## The share of Te replaced by Se at which LiZnPTe4 (I-4) reaches a target mean nearest-neighbour distance

At which share of Te replaced by Se does the mean nearest-neighbour distance of LiZnPTe4 (I-4) come to 2.4199 Å, within 0.0100 Å? I answered this with calculations using PET-OMAD-S in UPET. Only 0, 25, 50, 75 and 100 % can be used as settings.

At 50 %, the first calculation yields 2.3757 Å. The result falls short of the target, but from one run I cannot tell whether to increase or decrease the setting. A second run at 25 % gives 2.4219 Å. That is close enough to the target of 2.4199 Å, and no further runs were needed.